At which biaxial strain in the (0001) plane does the mean nearest-neighbour distance of SnC (R3m) hit 2.193 Å, within 0.004 Å? We find out by running PBE calculations in the unnamed plane-wave code. The settings available for runs are -3.6, -2.4, -1.2 and 0 %, and only those.

At 0 %, the first result is 2.201 Å. So far the result is too high. We know that stretching a crystal usually moves its atoms apart, so that points to -1.2 % as the next setting. It gives 2.183 Å. No setting hits the target. The target of 2.193 Å falls between the results for -1.2 % and 0 %, but neither lands within the tolerance. The closest is 0 %, at 2.201 Å. A straight line between the two puts the target at roughly -0.5 %.